What we want is the biaxial strain in the (001) plane at which Ni2Pd2Si3Ge (Pm) has a volume per atom of 14.07 Å³, give or take 0.01 Å³. To find it, we run SevenNet-l3i5 calculations in SevenNet. Before guessing, remember that the setting can only be 0, +1, +2 and +3 %, because those are the runs we are able to do.

First we try +1 %, which gives 14.14 Å³. Here is the reasoning. The value is too high, and stretching a crystal usually gives it more volume. Following that, we pick 0 % and get 14.07 Å³. Close enough to 14.07 Å³, and the search ends after two runs.